### The lattice parameter c of NiAs (NiAs type) as the pressure is varied

In this exercise we ask at which pressure the lattice parameter c of NiAs (NiAs type) reaches 4.78 Å, within 0.01 Å. We answer the question with MACE-MPA-0 calculations in MACE 0.3.16. Keep in mind that runs are available only at 0, 5, 10 and 15 GPa, so the answer has to be one of these values.

As a starting point we take 0 GPa, and the result is 4.96 Å.

Since the value is too high and pressure usually shortens the lattice parameters, there is no need to test settings on the other side. The next run, at 5 GPa, produces 4.89 Å.

If we draw a straight line through the two most recent results, it meets the target near 12.9 GPa. We therefore run at 15 GPa, the closest setting we can use, and get 4.79 Å.

The result is within the accepted tolerance, so we can stop.